**Tuning the lattice parameter b of Mg2Cd2Te3Se (C2) through the share of Te replaced by Sb**

We now ask at which share of Te replaced by Sb the lattice parameter b of Mg2Cd2Te3Se (C2) reaches 6.3835 Å, to within 0.0060 Å, and we answer this with calculations using r2SCAN in the unnamed plane-wave code. The calculations, however, can be carried out only at 0, 5.56, 8.33 and 16.67 %, so any answer has to come from among these settings.

We begin at 5.56 %, where the calculation yields 6.3521 Å. That lies below the target. With only one run we do not yet know which way to move, so we add a run at 0 %, which yields 6.3870 Å. The result therefore lies close enough to the target of 6.3835 Å, and we stop after two runs. To reach exactly 6.3835 Å, interpolation between the runs indicates a setting of about 0.56 %.